# Finding the strain along [110] under uniaxial stress that gives TaAl2Ni (I-4m2) a target density

We want the density of TaAl2Ni (I-4m2) to come to 8.191 g/cm³, give or take 0.006 g/cm³, and we look for the strain along [110] under uniaxial stress that does this. Each run is a PBE calculation in SIESTA 5.4.2. The available settings are 0, +1, +2 and +3 %, and no others can be used for a run.

Our first calculation is at +2 %. It gives 8.151 g/cm³.

The current value is too low, and since stretching a crystal usually lowers its density, we choose 0 % for the next run. It yields 8.230 g/cm³.

From the last two runs, a straight line suggests +1.0 %. We take the nearest available setting, +1 %, and obtain 8.190 g/cm³.

This matches the target of 8.191 g/cm³ within the tolerance, so the search stops after three runs.